**Locating a desired basal-plane lattice thermal conductivity at 300 K among crystals that contain silicon**

Among 10 crystals that contain silicon, one with a basal-plane lattice thermal conductivity at 300 K of 134.54 W/(m K), within 3.00 W/(m K), was searched for by calculating candidates one by one with r2SCAN in the unnamed code.

The transverse speed of sound of each candidate, known from earlier calculations, is listed in the following table.

\begin{tabular}{lr}
\hline
candidate & transverse speed of sound (km/s) \\
\hline
SiO2 (P3\_221) & 4.1 \\
Si5Sn (P3m1) & 4.2 \\
MgSiO3 (R3c) & 6.3 \\
SiGe (R-3m) & 4.0 \\
Si3N4 (P6\_3/m) & 6.4 \\
Si5Ge (P3m1) & 4.8 \\
Si7Ge5 (P3m1) & 4.2 \\
CdSiAs2 (I-42d) & 2.6 \\
Zn2SiGeAs4 (I-4) & 3.0 \\
SiSn (R-3m) & 2.5 \\
\hline
\end{tabular}

Guided by earlier results for crystals that contain silicon, candidates were chosen on the basis that a higher transverse speed of sound mostly goes with a higher basal-plane lattice thermal conductivity at 300 K among them. With CdSiAs2 as the first candidate, the basal-plane lattice thermal conductivity at 300 K is 8.24 W/(m K). With the value below the target, we turned to Si3N4, whose transverse speed of sound is higher at 6.4 km/s, giving 134.92 W/(m K). Accordingly, this is the crystal being sought, found after two runs.